**The pressure at which Si5Ge7 (Cm) reaches a target mean nearest-neighbour distance**

For Si5Ge7 (Cm), we search for the pressure that gives a mean nearest-neighbour distance of 2.3684 Å within 0.0010 Å. The calculations use Tersoff in LAMMPS. Only the settings 0, 1, 2 and 3 GPa are open to calculation.

The search begins at 0 GPa, where the result is 2.3939 Å. So far the result is too high, and pressure usually brings the atoms closer together. The search therefore continues with 2 GPa and obtains 2.3762 Å. A straight line through the two latest results crosses the target near 2.9 GPa. We therefore calculate at 3 GPa, the nearest setting, and get 2.3680 Å. This is close enough to the target of 2.3684 Å, which ends the search after three runs.